For SiGe (zinc blende), the electron affinity should reach 3.141 eV, within 0.010 eV. The task is to find the thickness of a hydrogen-capped film with (110) faces at which this happens. Each run is an SCAN calculation in VASP. Before these calculations, all structures were relaxed with PBE. Results can be computed for 6, 7.9, 9.9 and 11.9 Å, but not for any other setting.

At 9.9 Å, the first run gives 3.380 eV. This is too high. One result is not enough to tell which way to change the setting. I therefore tried 6 Å, which gives 3.140 eV. The target of 3.141 eV is met within the tolerance. The search took two runs.